For MgGeN2 (Pna2_1), the biaxial strain in the (100) plane is sought at which the density comes to 4.371 g/cm³, with a tolerance of 0.010 g/cm³. The runs are LDA calculations performed in Quantum ESPRESSO. Within the present scheme, calculations are possible exclusively at 0, +1, +2 and +3 %.

The initial run is made at 0 % and yields 4.515 g/cm³. The current value is too high. It is known that stretching a crystal usually lowers its density. The search therefore moves to +1 %, which yields 4.460 g/cm³. The straight line through the two most recent results meets the target at roughly +2.6 %. At +3 %, the nearest setting that can be used, the calculation gives 4.350 g/cm³. Since the results at +1 % and +3 % bracket the target, an intermediate setting, +2 %, is chosen next. The value there is 4.404 g/cm³. No available setting meets the tolerance. The neighbouring settings +2 % and +3 % bracket the target of 4.371 g/cm³, and of these +3 % comes closest, with 4.350 g/cm³. Interpolating linearly between them gives an estimate of about +2.6 %.